Finding the pressure that gives LaAlO3 (Imma) a target volume per atom

At what pressure does the volume per atom of LaAlO3 (Imma) reach 10.712 Å³, to within 0.010 Å³? This is answered with a series of PBEsol calculations in VASP 6.6.1. Runs are possible at 0, 1.5, 3 and 4.5 GPa and at no other setting.

A first calculation at 0 GPa returns 10.790 Å³. Because pressure lowers the volume per atom and the current value is too high, the workflow selects 1.5 GPa as the next setting. It returns 10.710 Å³. This meets the target of 10.712 Å³ within the tolerance, which concludes the search.